The aim was to find which of 13 crystals of space group P-42_1m has a Young's modulus of 320 GPa to within 10 GPa. Candidates were calculated one after another with VASP 6.6.1 at the PBEsol level. Below, the mean nearest-neighbour distance known from earlier calculations is tabulated for each of the candidates.

```json
[
  {"candidate": "IrRuO4", "mean nearest-neighbour distance (Å)": 1.9460},
  {"candidate": "SnSiO4", "mean nearest-neighbour distance (Å)": 1.8351},
  {"candidate": "RuWO4", "mean nearest-neighbour distance (Å)": 1.9384},
  {"candidate": "GeSnO4", "mean nearest-neighbour distance (Å)": 1.9271},
  {"candidate": "BaTe3", "mean nearest-neighbour distance (Å)": 3.1152},
  {"candidate": "HfGeO4", "mean nearest-neighbour distance (Å)": 1.9335},
  {"candidate": "BaTe2S", "mean nearest-neighbour distance (Å)": 2.7276},
  {"candidate": "MgSb2O6", "mean nearest-neighbour distance (Å)": 1.9471},
  {"candidate": "BaS3", "mean nearest-neighbour distance (Å)": 2.3581},
  {"candidate": "MgBi2O6", "mean nearest-neighbour distance (Å)": 2.0741},
  {"candidate": "ZrGeO4", "mean nearest-neighbour distance (Å)": 1.9357},
  {"candidate": "BaTeS2", "mean nearest-neighbour distance (Å)": 2.6758},
  {"candidate": "HfSnO4", "mean nearest-neighbour distance (Å)": 2.0663}
]
```

Among crystals of space group P-42_1m, a larger mean nearest-neighbour distance has been found in earlier results to go mostly with a lower Young's modulus, and the selection was guided accordingly.

1. The calculation for BaTe2S, chosen as the first candidate, yielded 36 GPa.
2. A crystal with a smaller mean nearest-neighbour distance was required, since the result was too low. For SnSiO4, with 1.8351 Å, the calculation yielded 326 GPa.

This crystal is therefore the one that was sought, and the search was ended.